Find the pressure at which Ag (fcc) has a change in volume per atom of -3.123 %, within 0.300 %. The runs use PET-MAD-S 1.6 in UPET. Runs are possible only at 3, 6, 9 and 12 GPa.

Start at 6 GPa: the result is -6.074 %.

This is too low, and one run cannot show which way to go, so a second run is made at 12 GPa. It gives -9.879 %.

Drawing a straight line through the last two points puts the target near 1.3 GPa. We run the nearest setting, 3 GPa, and get -3.199 %.

This lies within the tolerance, so the search ends after three runs.